Step by step: reaching a chosen minimum direct gap in AlGa2As3 (P-4m2) by changing the biaxial strain in the (110) plane

Using r2SCAN0 in VASP, we calculate the minimum direct gap of AlGa2As3 (P-4m2) at several settings of the biaxial strain in the (110) plane, looking for the one that gives 1.94 eV within 0.03 eV. The geometry of each crystal comes from an earlier relaxation with PBEsol, a separate method. Runs are available at 0, +1.5, +3 and +4.5 % and at no other settings.

Our starting point is 0 %, which gives 2.60 eV. The value from the first run, made at the end of the range, is too high. The remaining settings all lie on one side, so +3 % comes next. It yields 2.16 eV. A linear estimate from the last two runs points to about +4.5 %. The nearest setting available is +4.5 %, and there the result is 1.94 eV. We are now close enough to the target of 1.94 eV, and the search is complete after three runs.